### A search through crystals of three elements for a specific maximum zone-centre phonon frequency without LO shift

To find which of 16 crystals of three elements has a maximum zone-centre phonon frequency without LO shift of 489.01 cm⁻¹ within 20.00 cm⁻¹, I calculated the maximum zone-centre phonon frequency without LO shift for one candidate at a time with PBE+D3(BJ) in VASP. Here are the mean nearest-neighbour distances of the candidates, taken from calculations done before:

| candidate | structure | mean nearest-neighbour distance (Å) |
|---|---|---|
| Zn2AsBr | P3m1 | 2.4366 |
| LuYCl6 | C2 | 2.5893 |
| PtTeS | R3m | 2.5794 |
| Sn3SeS5 | P3m1 | 2.6019 |
| CaMg2N2 | P-3m1 | 2.2029 |
| AuSbS2 | P4mm | 2.5124 |
| Mo2Te3Se | P3m1 | 2.6572 |
| Ga4Se3S | Pm | 2.4231 |
| WTeSe | P6_3mc | 2.6041 |
| PtSnS4 | C2/m | 2.4462 |
| Cd2HgCl6 | C2/m | 2.6600 |
| AgAsBr4 | C2/m | 2.6957 |
| GeSnO4 | Cmmm | 1.9479 |
| AlB5As6 | P-6m2 | 2.0346 |
| Zn2TeSe | R3m | 2.4985 |
| TiBrN | Pmmn | 2.1989 |

Looking at earlier results for crystals of three elements, the ones with a larger mean nearest-neighbour distance mostly show a lower maximum zone-centre phonon frequency without LO shift, so the mean nearest-neighbour distance serves as a guide in the choice.

1. Starting with Sn3SeS5, the result is 345.76 cm⁻¹.
2. Too low. A smaller mean nearest-neighbour distance should help, so Ga4Se3S is next, with a mean nearest-neighbour distance of 2.4231 Å, and it gives 320.16 cm⁻¹.
3. That goes against the rule of thumb: Ga4Se3S is further from the target, so the mean nearest-neighbour distance alone doesn't decide it. To bring the value up, the next candidate needs a smaller mean nearest-neighbour distance. That is CaMg2N2, with 2.2029 Å, which gives 502.52 cm⁻¹.

So this crystal is the one, found after three runs.